Which of the crystals that contain germanium meets a set band gap

Among 13 crystals that contain germanium, one with a band gap of 3.8 eV, within 0.2 eV, was sought. Candidates were calculated one after another with revTPSS in VASP 6.6.1. All structures were taken from prior relaxations with PBEsol. The table below gives the known mean atomic mass of every candidate.

| candidate | structure | mean atomic mass (u) |
|---|---|---|
| Si3GeO8 | P3 | 24 |
| Si3Ge3Sn4 | R3m | 78 |
| SiGeN2O | P2_1 | 29 |
| Ge3Sn3N8 | R3 | 49 |
| Si3GeO8 | P321 | 24 |
| HfTi2GeO8 | Pmm2 | 40 |
| Ti3GeO8 | P3m1 | 29 |
| Hf2NbGeO8 | Amm2 | 54 |
| GePb3C2 | I-4m2 | 120 |
| WSiGe | I4mm | 95 |
| Hf3Si4Ge7 | Cm | 83 |
| TiPt3Si3Ge | Pm | 99 |
| SrSiGePbO6 | Pmmm | 49 |

The search drew on earlier results for crystals that contain germanium, in which a higher mean atomic mass mostly coincided with a smaller band gap.

For GePb3C2, the first candidate, the result was 0.0 eV.

The result lay below the target. The next candidate, Hf2NbGeO8, had a lower mean atomic mass (54 u) and gave 0.0 eV.

Below target, so the search moved to a lower mean atomic mass: Si3GeO8 (P3) (24 u) gave 5.0 eV.

The result lay above the target. The next candidate, HfTi2GeO8, had a higher mean atomic mass (40 u) and gave 2.1 eV.

Too low. A lower mean atomic mass was sought, and SiGeN2O, at 29 u, gave 3.9 eV.

This crystal met the target, so the search stopped here.